Adjustment of shear strain between [001] and [100] to reach a specified mean nearest-neighbour distance for TaCo2Mo (Cmmm)

This search addresses the shear strain between [001] and [100] at which TaCo2Mo (Cmmm) attains a mean nearest-neighbour distance of 2.631 Å (tolerance 0.001 Å), using UPET at the PET-OMat-S level. No settings other than 0, +1.2, +2.4 and +3.6 % were available for the calculations.

The search is started at 0 %, where 2.656 Å is obtained. The value from the first run at an extreme setting was found to be too high, which left settings on one side only. +2.4 % was taken next and gave 2.639 Å.

From a straight line through the two most recent results, the target is expected at about +3.5 %. At +3.6 %, the nearest available setting, 2.631 Å is obtained. The result falls within the tolerance, and the search was terminated at this point.